For SnO2 (Pbcn), the share of O replaced by S is sought at which the density equals 5.0 g/cm³ to within 0.1 g/cm³. The density is calculated with PBE using the unnamed plane-wave code. Only the settings 0, 37.5, 50, 87.5 and 100 % were available for the calculations.

The initial run at 37.5 % returned 5.5 g/cm³. As the value is too high and the direction is not yet known, a second point was calculated at 87.5 %. The result was 4.6 g/cm³. A straight line through the last two runs reaches the target at about 65 %. The nearest available setting, 50 %, gave 5.0 g/cm³. This result falls within the accepted tolerance around the target of 5.0 g/cm³. No further setting was tested.